# Selection among arsenic-doped crystals that contain carbon by substitution energy

This section describes a search among 15 arsenic-doped crystals that contain carbon for one whose substitution energy equals 4.15 eV, within 0.20 eV. Each candidate is calculated individually with r2SCAN in VASP.

Earlier calculations provide the distance to the site's neighbours for every candidate, as summarised in the following table.

| candidate | crystal structure | defect | mean distance to neighbours (Å) |
|---|---|---|---|
| Si3GeC2 | I-4m2 | As-doped, cell of 30 atoms | 2.305 |
| Ti4AlGeC2 | P-6m2 | As-doped, cell of 32 atoms | 2.900 |
| TaSiC2 | P3m1 | As-doped, cell of 48 atoms | 2.239 |
| MoSiC | I4mm | As-doped, cell of 27 atoms | 2.628 |
| SiCO4 | I4_1md | As-doped, cell of 24 atoms | 1.715 |
| Si7Ge2C3 | Cm | As-doped, cell of 36 atoms | 2.368 |
| Si3C | R3m | As-doped, cell of 28 atoms | 2.418 |
| Si2GeC | P3m1 | As-doped, cell of 32 atoms | 2.418 |
| SiC3 | P3m1 | As-doped, cell of 36 atoms | 1.865 |
| Si5C3 | Pm | As-doped, cell of 32 atoms | 1.951 |
| Si5C | P-6m2 | As-doped, cell of 36 atoms | 2.353 |
| Si3Ge2C | P3m1 | As-doped, cell of 24 atoms | 2.361 |
| HfSiC2 | P3m1 | As-doped, cell of 32 atoms | 2.219 |
| Si4GeC3 | P-43m | As-doped, cell of 32 atoms | 2.239 |
| Nb2PC | P6_3/mmc | As-doped, cell of 32 atoms | 2.631 |

In earlier results for arsenic-doped crystals that contain carbon, those with a larger distance to the site's neighbours have mostly shown a lower substitution energy. The search makes use of this relation when selecting candidates.

The first calculation is carried out for As-doped Si3GeC2 and yields a substitution energy of −0.19 eV.

As the result is too low, a candidate with a smaller distance to the site's neighbours is taken next. For As-doped SiCO4 (1.715 Å), the calculation gives 7.76 eV.

From the last two results, a linear estimate indicates a distance to the site's neighbours of approximately 1.983 Å. The next candidate is therefore As-doped Si5C3 (1.951 Å), with the result 0.78 eV.

A straight line through the last two results places the target at a distance to the site's neighbours of about 1.837 Å. Of the remaining candidates, As-doped SiC3 comes closest, at 1.865 Å, and gives 4.04 eV.

This is the crystal that was sought, and the search concludes here.